Tuning the band gap of HfWO5 (I4mm) by means of the pressure

Target: a band gap of 1.578 eV for HfWO5 (I4mm), within 0.006 eV. The setting varied is pressure, and each run is carried out with PW91 in VASP. These calculations start from structures that had already been relaxed with PBE. Calculations can be carried out only at 0, 1.5, 3, 4.5 and 6 GPa, so any answer is restricted to these settings.

The first run, at 0 GPa, gives 1.554 eV. With the first run at the limit of the range giving too low a value, the remaining settings all lie on one side of it. Of these, 3 GPa is taken next. The result is 1.608 eV. Drawing a straight line through the two most recent points suggests about 1.3 GPa. The closest setting that can be used is 1.5 GPa, yielding 1.581 eV. The result is close enough to 1.578 eV, and the search stops here after three runs.